Screening chlorine-doped crystals by their change in volume per atom

In this example we ask which of 13 chlorine-doped crystals has a change in volume per atom of 4.23 %, within 0.30 %. The change in volume per atom is calculated for one candidate at a time, using MACE-MPA-0 in MACE.

The table below lists the distance to the site's neighbours of each candidate, as known from earlier calculations.

<table>
<tr><th>candidate</th><th>crystal structure</th><th>defect</th><th>mean distance to neighbours (Å)</th></tr>
<tr><td>KLaTi2O6</td><td>Amm2</td><td>Cl-doped, cell of 30 atoms</td><td>2.373</td></tr>
<tr><td>Mg3TeSeS</td><td>Imm2</td><td>Cl-doped, cell of 30 atoms</td><td>2.846</td></tr>
<tr><td>MgZnO2</td><td>R-3m</td><td>Cl-doped, cell of 28 atoms</td><td>2.420</td></tr>
<tr><td>Cd4TeSe3</td><td>P4/mmm</td><td>Cl-doped, cell of 32 atoms</td><td>2.975</td></tr>
<tr><td>Zr2HfTiO8</td><td>Pm</td><td>Cl-doped, cell of 24 atoms</td><td>2.566</td></tr>
<tr><td>Mg2Zn3O5</td><td>R3m</td><td>Cl-doped, cell of 30 atoms</td><td>2.421</td></tr>
<tr><td>BaZrO3</td><td>P6_3/mmc</td><td>Cl-doped, cell of 30 atoms</td><td>2.921</td></tr>
<tr><td>NiS2</td><td>Pa-3</td><td>Cl-doped, cell of 24 atoms</td><td>2.498</td></tr>
<tr><td>TiSiO4</td><td>Cmmm</td><td>Cl-doped, cell of 24 atoms</td><td>2.223</td></tr>
<tr><td>MnZn2Te3</td><td>Imm2</td><td>Cl-doped, cell of 36 atoms</td><td>2.952</td></tr>
<tr><td>SrGa2Te2Se2</td><td>Cccm</td><td>Cl-doped, cell of 28 atoms</td><td>2.987</td></tr>
<tr><td>NaInS2</td><td>R-3m</td><td>Cl-doped, cell of 28 atoms</td><td>2.921</td></tr>
<tr><td>ZnGa2S4</td><td>I-4</td><td>Cl-doped, cell of 35 atoms</td><td>2.577</td></tr>
</table>

Earlier results for chlorine-doped crystals show that those with a larger distance to the site's neighbours mostly have a smaller change in volume per atom. We use this trend to guide our choice.

1. For the first run we choose Cl-doped Zr2HfTiO8, and obtain -1.61 %.
2. We are below the target, so we look for a smaller distance to the site's neighbours. The choice falls on Cl-doped TiSiO4, with 2.223 Å, which gives 4.06 %.

This is the crystal we were looking for, and the search ends here after two runs.